# Which thickness of a film with (010) faces gives the wanted mean nearest-neighbour distance for Ta3CN2 (Amm2)

To find the thickness of a film with (010) faces that gives Ta3CN2 (Amm2) a mean nearest-neighbour distance of 2.025 Å (within 0.003 Å), I ran Quantum ESPRESSO with PBE at several settings. We can only run it at 4.6, 9.2, 13.8 and 18.5 Å.

The starting point was 18.5 Å, which gave 2.075 Å. The value from the first run was too high, and that run already used an extreme setting. So the search can only go one way. 13.8 Å comes next and gives 2.067 Å. That went the right way, but not far enough. Next was 4.6 Å, further on. It gave 2.024 Å. This lies within the tolerance of the target. The search took three runs.